The question here is which of the 12 crystals that contain sulfur comes to a volume per atom of 26.364 Å³, to within 0.400 Å³. Calculations are done one candidate at a time, with r2SCAN in the unnamed code.

For reference, the mean atomic mass of every candidate is given below.

| candidate | structure | mean atomic mass (u) |
|---|---|---|
| Al2NiS4 | C2/m | 34 |
| Hg6Se5S | R3 | 136 |
| Y3Au3Se4S2 | R3 | 103 |
| Zn2GaAgS4 | I-42m | 55 |
| AlWSeS3 | Amm2 | 64 |
| Sn4TeS3 | R-3m | 87 |
| ZnAg2SnSe3S | Cm | 84 |
| Mg2AlAgS4 | I-42m | 39 |
| Cu2Ag2SO | Cmm2 | 65 |
| FeAsS | P2_1/c | 54 |
| Zn4Se3S | P-6m2 | 66 |
| InS | rock salt | 73 |

Earlier results for crystals that contain sulfur show that those with a higher mean atomic mass mostly have a larger volume per atom, and this guided the choice of candidates.

A first calculation for InS returns 22.339 Å³. With the result too low, the next choice is Y3Au3Se4S2, which has a higher mean atomic mass (103 u). The calculation gives 26.251 Å³. The result lies within the tolerance, which makes this the crystal being looked for.